Finding the biaxial strain in the (10-10) plane that gives Si2GeSn3 (P3m1) the wanted density

The question is simple to state: what biaxial strain in the (10-10) plane gives Si2GeSn3 (P3m1) a density of 4.869 g/cm³, to within 0.005 g/cm³? Calculations with GFN1-xTB in tblite provide the answer. I can only run the calculation at the following settings: -1, -0.5, 0, +0.5 and +1 %.

At 0 % the calculation gives 4.844 g/cm³. My result is too low at this point. Since stretching a crystal usually lowers its density, the next setting should be −0.5 %. It gives 4.868 g/cm³. That meets the tolerance, and the search is complete.